## Finding a crystal with a target minimum direct gap among crystals that contain gallium

This search runs through 11 crystals that contain gallium, one PBE calculation in GPAW at a time, until a minimum direct gap of 2.58 eV, within 0.10 eV, turns up.

Each candidate's volume per atom comes from earlier calculations and appears in the table below.

```
candidate    structure  volume per atom (Å³)
Al2GaSbAs2          Cm                  25.7
GaBSbP            P3m1                  19.8
Al2Ga2InSb5         Cm                  31.1
Al2GaSb2As       I-4m2                  27.7
Al3GaSb4         P-43m                  30.0
GaAgTe2          I-42d                  31.5
GaInBP3           P3m1                  19.6
Cs2GaAgF6        Fm-3m                  18.2
Sc2AlGaO6           R3                  10.6
Sc2AlGaN4       P4/mmm                  10.5
AlGa2As3            Cm                  23.9
```

Earlier data on crystals that contain gallium suggest that the volume per atom and the minimum direct gap move apart: a larger volume per atom mostly comes with a smaller minimum direct gap. The choice of candidates follows this.

1. First up is Sc2AlGaO6, yielding 4.46 eV.
2. To bring the value down, we try GaBSbP, with a volume per atom of 19.8 Å³, which is larger. It returns 0.78 eV.
3. Since the value lies below the target, we choose Cs2GaAgF6 for its smaller volume per atom, 18.2 Å³. Its result is 2.61 eV.

With that, the search finds its crystal and ends.